**A wanted maximum zone-centre phonon frequency without LO shift among crystals that contain zinc: search notes**

I go through 11 crystals that contain zinc one by one, calculating the maximum zone-centre phonon frequency without LO shift with MACE-MPA-0 in MACE 0.3.16, until one is within 20.00 cm⁻¹ of 907.92 cm⁻¹.

The mean atomic mass is already known for every candidate:

| candidate | structure | mean atomic mass (u) |
|---|---|---|
| ZnNiPd2 | P4/mmm | 84.23 |
| Mg3ZnSn2O8 | R-3m | 35.98 |
| ZnCdSn2O4 | Imm2 | 59.90 |
| SrCaZn5Ni5 | Cmm2 | 62.34 |
| Zn3CdO4 | P3m1 | 46.57 |
| Na2ZnSiO4 | C222_1 | 25.43 |
| Zn2GaCuTe4 | I-42m | 96.80 |
| Ti2ZnAg | P4/mmm | 67.25 |
| HfZn2SnO6 | P2_1/c | 52.40 |
| Zn3Se2S | I-4m2 | 64.36 |
| Zn3Ga2O6 | R3m | 39.23 |

Among crystals that contain zinc, a higher mean atomic mass has mostly gone with a lower maximum zone-centre phonon frequency without LO shift in earlier results, so I let the mean atomic mass guide my choice.

1. First candidate: Zn3Se2S. Its maximum zone-centre phonon frequency without LO shift comes out as 275.83 cm⁻¹.
2. Below target, so I go to Na2ZnSiO4, with a lower mean atomic mass of 25.43 u, and get 909.46 cm⁻¹.

This is the crystal I was looking for, and the search ends after two runs.